The task: among 16 films that contain ruthenium, find one with a density of states near the Fermi level of 0.627 states/eV per atom, give or take 0.040 states/eV per atom. Each candidate is calculated separately with PBEsol, using Quantum ESPRESSO. Here is the mean nearest-neighbour distance of each candidate, taken from earlier calculations.

```
candidate,crystal structure,film,mean nearest-neighbour distance (Å)
BaRu2As2(101),I4/mmm,7.8 Å,2.59
IrRu(0001),–,"8 Å, Ir at the surface",2.61
FeRu(0001),–,"8 Å, Fe at the surface",2.54
CoNi2RuSi4(010),–,"12 Å, Ru at the surface",2.26
Ba2RuO4(001),I4/mmm,20.0 Å,2.20
Al4NiRu(11-20),R-3m,8.1 Å,2.42
NiRuSi4(100),C2/m,12.4 Å,2.32
RuO2(110),Pa-3,5.1 Å,1.88
RuMo(11-20),WC type,5.5 Å,2.57
CuRu3(111),Cu3Au type,4.3 Å,2.53
RuWO5(010),Amm2,9.8 Å,1.87
RuGeO4(010),Cmmm,6.3 Å,1.86
BaSrRuO4(100),I4mm,3.9 Å,2.11
TaAlRu2(110),Heusler,4.3 Å,2.52
TiAlNiRu(110),P4mm,8.6 Å,2.49
RuGe2(111),–,"14 Å, Ge at the surface",2.49
```

This trend holds for films that contain ruthenium in earlier results: a larger mean nearest-neighbour distance mostly comes with a higher density of states near the Fermi level. It helps us decide which candidate to try.

1. First up is CuRu3(111), with a result of 1.358 states/eV per atom.
2. That's above the target. Next is RuO2(110), whose mean nearest-neighbour distance is smaller at 1.88 Å, and it gives 0.620 states/eV per atom.

That matches the target of 0.627 states/eV per atom, so the search ends with this crystal.